Goal: find the pressure at which the volume per atom of Cd3Cu3P4 (P-42m) reaches 18.81 Å³, within 0.08 Å³. We run PBE calculations in SIESTA 5.4.2. We can run the calculations only at 0, 2, 4, 6 and 8 GPa.

Starting point 0 GPa. Result: 19.74 Å³.

So far the value is too high, and pressure lowers the volume per atom. This points to 4 GPa as the next setting. It gives 18.82 Å³. The value is close enough to 18.81 Å³, so the search closes after two runs.